The thickness of a film with (100) faces at which the electron affinity of GeO2 (rutile) reaches 6.02 eV, within 0.01 eV, was sought by calculations at the PBE+D3(BJ) level with SIESTA 5.4.2. The calculations were based on structures relaxed in advance with PBEsol. For this search, computations are limited to the settings 6.6, 8.9, 11.1 and 13.3 Å.

A first calculation was made at 11.1 Å, yielding 6.25 eV.

With the value above the target and only one run available, a second point was required. At 13.3 Å, 6.32 eV was obtained.

Since the change moved the result away from the target, the setting was taken to the other side, to 8.9 Å. It yielded 6.16 eV.

The last step went in the right direction but not far enough. The next run was therefore made further on, at 6.6 Å, and gave 6.03 eV.

This lies within the tolerance, and the search is ended.